**Tuning the density of SrO (rock salt) through the biaxial strain in the (001) plane**

The density of SrO (rock salt) should come to 5.148 g/cm³, within 0.010 g/cm³. Runs with PBEsol in VASP 6.6.1 search for the biaxial strain in the (001) plane that gives it. We can run at -1.6, -0.8, 0, +0.8 and +1.6 % only.

Starting at 0 % gives 5.086 g/cm³. Because stretching a crystal usually lowers its density, a value that is too low points to -0.8 % as the next setting. It gives 5.147 g/cm³. The target, 5.148 g/cm³, is reached within tolerance, so the search ends here after two runs.